The elastic constant C12 of 10 crystals of space group R3m that contain carbon is calculated one candidate at a time, with r2SCAN in the unnamed plane-wave code, until one reaches 104 GPa within 3 GPa. Earlier calculations give the formation energy for each candidate, as follows.

| candidate | formation energy (eV/atom) |
|---|---|
| WMoC | -0.05 |
| TaVWC2 | -0.45 |
| NbRuCN | -0.40 |
| TiSiC2 | -0.23 |
| TaSiC2 | -0.02 |
| HfVMoC2 | -0.55 |
| TaVMoC2 | -0.47 |
| ZrVWC2 | -0.47 |
| TaNbMoC2 | -0.53 |
| TiNbMoC2 | -0.64 |

Within crystals of space group R3m that contain carbon, earlier results show formation energy and elastic constant C12 mostly rising together, a higher formation energy with a higher elastic constant C12. This guides the search. NbRuCN is calculated first and gives 219 GPa. This is too high, so the next candidate has a lower formation energy: TiNbMoC2, with -0.64 eV/atom. It gives 100 GPa. The result lies below the target, so HfVMoC2 is tried next, as its formation energy is higher (-0.55 eV/atom). It gives 112 GPa. The search ended without a match. From the results and the search rule, the wanted crystal should have a formation energy between -0.64 eV/atom and -0.55 eV/atom, but no untried candidate falls in that range. The closest result was that of TiNbMoC2, at 100 GPa.